**Finding the biaxial strain in the (110) plane that gives GaAlAs2 (P-4m2) a chosen strain normal to the plane**

For GaAlAs2 (P-4m2), we look for the biaxial strain in the (110) plane at which the strain normal to the plane comes to −1.2 %, within 0.3 %. Each run is a calculation with PBE+D3 in CP2K. Calculations are available only at the following settings: -3, -1.5, +1.5 and +3 %.

Our starting point is −1.5 %, which gives 1.4 %. The value so far is too high. Since a crystal that is stretched in a plane usually gets thinner across it, the next setting should lie on the side this indicates, so we try +3 %. It gives −2.8 %. From a straight line through the two most recent results, the target lies at about +1.3 %. So the next run is at +1.5 %, the nearest available setting. It gives −1.4 %. With this, the target of −1.2 % is met within the tolerance, and the search is complete.